At which strain along [010] under uniaxial stress does the uniaxial stress of Cu2AgSn (Pm) come to 0.6 GPa, within a tolerance of 0.1 GPa? Calculations with LDA, carried out in VASP 6.6.1, are used to answer this. Runs were possible at -1.6, -0.8, +0.8 and +1.6 % only, and the discussion below is confined to these settings.

The search begins at −1.6 %, where the result is −1.5 GPa. At +0.8 %, the calculation gives 0.6 GPa. This setting was selected because the preceding value was too low and because more stretching needs more tensile stress. With this result, the target of 0.6 GPa is met within the tolerance, and the search concludes after two runs.